**Matching a wanted band gap within crystals that contain nitrogen**

Which of 12 crystals that contain nitrogen has a band gap of 2.101 eV, within 0.100 eV? I worked through them one at a time with SCAN+rVV10 calculations in VASP 6.6.1.

The table below lists the mean nearest-neighbour distance of every candidate, as known from earlier calculations.

| candidate | structure | mean nearest-neighbour distance (Å) |
|---|---|---|
| BaCN2 | R-3m | 1.62 |
| Al2GaInN4 | P3m1 | 1.93 |
| TiTa2N | P4/nmm | 2.21 |
| GaN | wurtzite | 1.94 |
| AlN | rock salt | 2.01 |
| Zr2Mo2C3N | R-3m | 2.22 |
| HfIn3N4 | Pm-3m | 2.33 |
| HfZnN2 | P3m1 | 2.02 |
| ScInN2 | P-4m2 | 2.12 |
| Zr2Hf2C3N | R-3m | 2.28 |
| Zr2N2O | I4/mmm | 2.04 |
| HfCdN2 | P3m1 | 2.17 |

In earlier results for crystals that contain nitrogen, the ones with a larger mean nearest-neighbour distance mostly had a smaller band gap, which is what I used here.

I started with HfZnN2, which gives 2.627 eV.

With the value too high, the next candidate is ScInN2, with a larger mean nearest-neighbour distance (2.12 Å). It yields 1.567 eV.

A linear estimate from the last two results gives a mean nearest-neighbour distance of roughly 2.07 Å, so I went with Zr2N2O (2.04 Å), the closest left, and got 2.037 eV.

This crystal is the one I was searching for.